# On the pressure required for a specified density in ScSb (rock salt)

At which pressure does the density of ScSb (rock salt) come to 5.656 g/cm³, within a tolerance of 0.020 g/cm³? Calculations with MACE-MPA-0, carried out in MACE, are used to answer this. Runs were possible at 0, 1.5, 3 and 6 GPa only, and the discussion below is confined to these settings.

The first calculation, at 0 GPa, gives 5.415 g/cm³. At 3 GPa, the calculation gives 5.647 g/cm³. This setting was selected because the preceding value was too low and because pressure raises the density. As this value is within the tolerance of the target, the search is concluded, having required two runs in total.